Selecting a crystal by minimum direct gap from among films that contain lead

Which of the 11 films that contain lead has a minimum direct gap of 1.7 eV, to within 0.1 eV? The minimum direct gap is calculated for one candidate at a time with r2SCAN in VASP. Values of mean nearest-neighbour distance from earlier calculations are available for all candidates:

```
candidate          crystal structure    film  mean nearest-neighbour distance (Å)
Pb2TeS(11-20)                   R-3m  10.9 Å                                2.914
SnPb2Te2Se(100)                 Imm2   8.9 Å                                2.907
SnPbTeSe(100)                 P4/nmm   4.4 Å                                2.894
MgPb3S4(10-10)                  R-3m   5.8 Å                                2.585
SnPb4Se3S2(11-20)               R-3m   6.4 Å                                2.742
MgPbS2(010)                     Pmmn   8.5 Å                                2.655
Pb5SeS4(100)                    C2/m  12.3 Å                                2.777
PbSe(110)                  rock salt   8.8 Å                                2.858
Pb4TeSeS2(100)                  C2/m  14.1 Å                                2.823
Sn4PbSe5(110)                 I4/mmm   9.0 Å                                2.930
PbF2(001)                   P4_12_12  10.0 Å                                2.318
```

The search draws on a trend seen in earlier results for films that contain lead, where a larger mean nearest-neighbour distance mostly comes with a smaller minimum direct gap.

For the first candidate, SnPbTeSe(100), the result is 1.5 eV. As the value falls short of the target, a crystal with a smaller mean nearest-neighbour distance is chosen next. This is Pb4TeSeS2(100), at 2.823 Å, and the result is 1.6 eV. This is the crystal the search was looking for, so it ends here.